Which of 11 crystals that contain oxygen has a band gap of 5.54 eV, within 0.20 eV? Candidates are run in turn with LDA in the unnamed code. For guidance, the mean atomic mass of each candidate is known and tabulated here.

```
candidate	structure	mean atomic mass (u)
SrHfO3	Imma	62.8
RbCdCO3F	P-6m2	39.6
SiO2	I-42d	20.0
MgAl2O4	spinel	20.3
CaTiO3	Cmcm	27.2
KCdCO3F	P-6m2	32.9
MgO	R-3m	20.2
Sr2TaNO3	Immm	59.7
CaFeSi2O6	C2/c	24.8
SiO2	P6_322	20.0
AlPO4	P6_3mc	20.3
```

Guiding rule, from earlier results for crystals that contain oxygen: the mean atomic mass and the band gap mostly move in opposite directions, so a higher mean atomic mass points to a smaller band gap. The search begins with AlPO4, for which the result is 5.33 eV. This is too low, so a crystal with a lower mean atomic mass is next: SiO2 (P6_322), with 20.0 u. It gives 5.41 eV. This crystal meets the target, and no further candidates need to be checked.